At which pressure does the density of CsNb2TlO7 (P4/mmm) reach 6.365 g/cm³, within 0.030 g/cm³? Calculations with PET-OMAD-S in UPET answer this. The possible settings are 0, 2, 4 and 8 GPa, and no others.

At 0 GPa, the starting value is 6.206 g/cm³. So far the result is too low, and pressure raises the density. The search therefore moves to 4 GPa, with 6.525 g/cm³.

From a straight line through the last two runs, the estimate is 2.0 GPa. The run at 2 GPa, nearest to it, gives 6.381 g/cm³. The target, 6.365 g/cm³, is met within tolerance, and the search ends.

All runs, in the order made:

<table>
<tr><th>pressure (GPa)</th><th>density (g/cm³)</th></tr>
<tr><td>0</td><td>6.206</td></tr>
<tr><td>4</td><td>6.525</td></tr>
<tr><td>2</td><td>6.381</td></tr>
</table>